For LiH (rock salt), we look for the strain along [111] under uniaxial stress at which the mean nearest-neighbour distance equals 2.0127 Å within a tolerance of 0.0010 Å. The answer is found by running PBE calculations in VASP 6.6.1 at several settings. Calculations in this data set can be run only at -2, -1, 0, +1 and +2 %, and no intermediate settings are available.

At 0 %, the starting point, the calculation yields 1.9988 Å. The result up to here was too low. Given that stretching a crystal usually moves its atoms apart, the appropriate next setting was +1 %, and it gave 2.0055 Å. Drawing a straight line through the two most recent results puts the target at about +2.1 %. The closest setting that can be used is +2 %, which gives 2.0120 Å. This is within the tolerance of the target, so the search ended here after three runs.